### Tuning the density of Ti2N (I4_1/amd) by biaxial strain in the (100) plane

The aim is to find the biaxial strain in the (100) plane that gives Ti2N (I4_1/amd) a density of 4.818 g/cm³, to within 0.005 g/cm³. Runs with PET-OMat-S in UPET 0.3.1 settle the question. Runs are available only at the following settings: -1.5, -1, -0.5 and 0 %.

A first run at 0 % yields 4.755 g/cm³. Going to −0.5 % is the natural next step, because the value is too low and stretching a crystal usually lowers its density. The run at −0.5 % gives 4.787 g/cm³. A linear estimate from the last two runs points to about −0.98 %. The run is made at −1 %, the nearest available setting, and yields 4.820 g/cm³. That is within the tolerance of the target, so the search ends after three runs in total.